Calculations with PBEsol in VASP 6.6.1 serve to establish the biaxial strain in the (001) plane at which Ga3SbAsP (Imm2) attains a volume per atom of 23.45 Å³, within 0.02 Å³. The available runs are restricted to the settings -0.5, 0, +0.5 and +1 %.

The search starts at 0 %, where the result is 23.59 Å³.

The last value was too high. Because stretching a crystal usually gives it more volume, the search continued at −0.5 %, where the value is 23.46 Å³.

This lies within the tolerance, and the search is complete after two runs.